**Adjusting pressure to reach a target density in Sr4CdHgGe2 (R-3m)**

Target for this search: a density of 5.809 g/cm³ for Sr4CdHgGe2 (R-3m), within 0.030 g/cm³, set by choosing the pressure. The runs are done with PBEsol in CP2K 2026.2. We can run the calculations at 0, 1, 2 and 4 GPa, and at no other settings.

A first run at 0 GPa comes out at 5.634 g/cm³.

At present the value is too low. Physics tells us that pressure raises the density, so 1 GPa comes next. Its result is 5.790 g/cm³. With this result inside the tolerance, no further runs are needed.